Which of 10 crystals that contain scandium has a Young's modulus of 122.05 GPa, within 5.00 GPa? We calculate the Young's modulus for one candidate at a time, with PBE in the unnamed plane-wave code. Earlier calculations give the volume per atom of each candidate. The table lists them.

```
candidate	structure	volume per atom (Å³)
Sc4Al3Cu	Im-3m	19.05
ScPd3	Cu3Au type	16.09
ScInSi2O7	C2	12.11
ScHO2	Pnma	10.10
LuScPt2Bi2	R3m	24.06
ScAl2InN4	P3m1	12.92
Y2ScInN4	I4/mmm	13.62
Sc3GaO6	R-3	11.96
ScIn3	Cu3Au type	23.38
ScAl2InO6	R3	10.29
```

Earlier results for crystals that contain scandium show that those with a larger volume per atom mostly have a lower Young's modulus. We use this to guide the choice.

1. The search begins with ScIn3, at a Young's modulus of 57.35 GPa.
2. We need a higher value, so we move to a smaller volume per atom. Sc4Al3Cu has 19.05 Å³ and gives 105.87 GPa.
3. A straight line through the last two results puts the target at a volume per atom of about 17.61 Å³. ScPd3 comes nearest among those left, with 16.09 Å³. It gives 161.65 GPa.

Compare the remaining candidates with the range from 16.09 Å³ to 19.05 Å³. The results so far and the search rule put the wanted volume per atom inside this range. No untried candidate lies inside it. The search therefore ends without a result. Of the crystals computed, Sc4Al3Cu gives the closest value, 105.87 GPa.